### Which share of Se replaced by S gives the target lattice parameter a for MoTeSe (single layer)

I searched for the share of Se replaced by S that gave MoTeSe (single layer) a lattice parameter a of 3.3880 Å within 0.0050 Å, calculating each setting with PET-MAD-S 1.6 in UPET. Runs were possible at 0, 33.3, 66.7 and 100 % and at no other settings.

The starting point was 0 %, and the run there gave 3.4550 Å. The result from the first run, made at an end setting, was too high. Because no setting existed past that end, the search could only continue in one direction, and 33.3 % gave 3.4275 Å. The last two runs, joined by a straight line, pointed to about 81 %. The closest setting I could use was 66.7 %, and it gave 3.4013 Å. That moved in the right direction but fell short, so I went further, to 100 %, which gave 3.3770 Å. In the end there was no suitable setting. The target of 3.3880 Å fell between the results of 66.7 % and 100 %, adjacent settings whose values both lay outside the tolerance. The nearer one was 100 %, with 3.3770 Å, and a linear estimate placed the target near 85 %.